Strain along [001] under uniaxial stress as a means to set the volume per atom of TiSiO4 (Cmmm)

At which strain along [001] under uniaxial stress does the volume per atom of TiSiO4 (Cmmm) reach 9.65 Å³, within 0.01 Å³? We answer this with revPBE calculations in GPAW. The accessible settings are restricted to 0, +1.5, +3 and +4.5 %.

At 0 %, the result is 9.57 Å³. The value is too low. Since stretching a crystal usually gives it more volume, the next setting is +3 %, which gives 9.67 Å³. Between 0 % and +3 % lies the target, and at +1.5 %, between them, the value is 9.62 Å³. The search ends without a match. The target of 9.65 Å³ falls between the results for +1.5 % and +3 %, adjacent settings, yet neither is within tolerance. The nearest is +3 % (9.67 Å³). Interpolating linearly, the target would be reached at about +2.4 %.

The complete sequence of runs is given in the following table.

```
strain (%),volume per atom (Å³)
0,9.57
3,9.67
1.5,9.62
```